Here, 12 films with (0001) faces are candidates. One of them should have an ionisation energy of 5.511 eV, within 0.100 eV. The candidates are calculated one by one with HSEsol, using VASP 6.6.1. The crystal structures were relaxed beforehand with PBEsol. This is a different method. For each candidate, band gap has already been calculated. The results are given in the table.

```
candidate       crystal structure                     film  band gap (eV)
MgGeO3(0001)                  R-3                   13.8 Å            5.5
Gd2SeO2(0001)                   –  12 Å, Se at the surface            1.7
Ge3N4(0001)                     –    8 Å, N at the surface            1.9
Te(0001)                   P3_121                   11.9 Å            0.4
Ge(0001)                 P6_3/mmc         13.1 Å, H-capped            0.9
SiO2(0001)                 P3_121                    9.1 Å            5.3
Gd2O3(0001)                     –   12 Å, O at the surface            5.2
Lu2O3(0001)                 P-3m1                   11.4 Å            5.3
Sn3N4(0001)                P6_3/m                    6.9 Å            0.9
Li2MgPb(0001)            P6_3/mmc                    4.3 Å            0.7
SrCd2As2(0001)              P-3m1                   22.0 Å            1.0
Al2O3(0001)                  R-3c                    8.7 Å            6.5
```

Earlier results are available for films with (0001) faces. They show that those with a larger band gap mostly have a higher ionisation energy, and the candidates are chosen accordingly.

For Al2O3(0001), taken first, an ionisation energy of 7.994 eV is found. The result is too high. A smaller band gap is therefore sought. Ge3N4(0001) is chosen (1.9 eV), and it gives 6.816 eV. The value is too high. The next candidate, Te(0001), has a smaller band gap (0.4 eV). For it, 5.499 eV is obtained. The crystal sought has therefore been found.